To find which of 10 crystals that contain carbon has a net spin moment per atom of 1.364 μB within 0.070 μB, I calculated the net spin moment per atom for one candidate at a time with r2SCAN in VASP. For each candidate, the density of states near the Fermi level is known from earlier work. The table lists them.

```
candidate	structure	DOS within 0.2 eV of the Fermi level (states/eV per atom)
TiTa2Cr2C5	I4/mmm	0.37
Mn3AlC	Pm-3m	0.55
HfVSiC	R3m	0.49
ZnFe3C	Pm-3m	0.79
Co3SnC	Pm-3m	0.38
GdC2	I4/mmm	0.28
Nb2CrCN2	P-3m1	0.27
Nb2VCN2	I4mm	0.45
NbCrSi3C5	P3m1	0.26
VSi3C4	P3m1	0.17
```

Looking at earlier results for crystals that contain carbon, the ones with a higher density of states near the Fermi level mostly show a larger net spin moment per atom, so the density of states near the Fermi level serves as a guide in the choice.

For HfVSiC, the first one tried, the net spin moment per atom is 0.217 μB.

Too low. A higher density of states near the Fermi level should help, so ZnFe3C is next, with a density of states near the Fermi level of 0.79 states/eV per atom, and it gives 1.365 μB.

So this crystal is the one, found after two runs.